For Bi3AsO7 (P-1), the aim is a volume per atom of 14.968 Å³, within 0.020 Å³, and the quantity to be varied is the biaxial strain in the (001) plane. The calculations were carried out at the PBE level in VASP. Calculations are, however, available only at -1, -0.5, 0, +0.5 and +1 %, so the answer must be drawn from these settings alone.

The first run, at -1 %, gives 14.559 Å³. 0 % is the setting taken next. The reasoning is straightforward: the value is at present too low, and stretching a crystal usually gives it more volume. At 0 % the calculation gives 14.759 Å³. Taking the last two results to lie on a straight line gives an estimate of about +1.04 %, and the run is made at the nearest available setting, +1 %. It gives 14.970 Å³. The target of 14.968 Å³ is thereby met to within the tolerance, and the search stops here.